Problem: which of 12 crystals that contain nitrogen has a band gap of 5.0 eV, within 0.2 eV? The band gap is calculated with DD-RSH-CAM in VASP 6.6.1, one candidate at a time. The structures used here are those relaxed with r2SCAN.

The mean atomic mass is already known for each candidate and is listed below.

| candidate | structure | mean atomic mass (u) |
|---|---|---|
| MgZn2C3N6 | C2/m | 22.9 |
| Al2In3N5 | I-4m2 | 46.8 |
| MgCN2 | R-3m | 16.1 |
| BaHfN2O8 | P-3m1 | 39.3 |
| Mg2AsN3 | Cmc2_1 | 27.6 |
| HfZnN2 | I4_1/amd | 68.0 |
| SiSn5N8 | Pm | 52.4 |
| BaMg2N2 | P-3m1 | 42.8 |
| Sc3GaN4 | R-3m | 32.6 |
| Sc2AlInN4 | P3m1 | 36.0 |
| SiGeN2O | P2_1 | 28.9 |
| Si5SnN8 | Pm | 26.5 |

Earlier results for crystals that contain nitrogen show that those with a higher mean atomic mass mostly have a smaller band gap. This guides the choice of the next candidate.

For Si5SnN8, the first candidate, the calculated band gap is 5.5 eV. Too high. Next is a crystal with a higher mean atomic mass, namely Mg2AsN3 (27.6 u), which gives 5.0 eV. This crystal meets the target 5.0 eV within the tolerance, so it is the one sought. The search ends after two runs.